The question is which biaxial strain in the (001) plane gives KLaSn2O6 (I-42m) a density of 6.40 g/cm³, to within 0.01 g/cm³. I answered it with MACE-MPA-0 calculations in MACE 0.3.16. Runs are only available at -2.25, -1.5, -0.75 and 0 %.

A first run at 0 % gives 6.22 g/cm³. The value is too low, and since stretching a crystal usually lowers its density, the next run uses -0.75 %. It gives 6.28 g/cm³.

Drawing a straight line through the last two results gives about -2.25 %. At -2.25 %, the closest setting, the result is 6.40 g/cm³. That meets the target: -2.25 % gives 6.40 g/cm³, against 6.40 g/cm³, after three runs.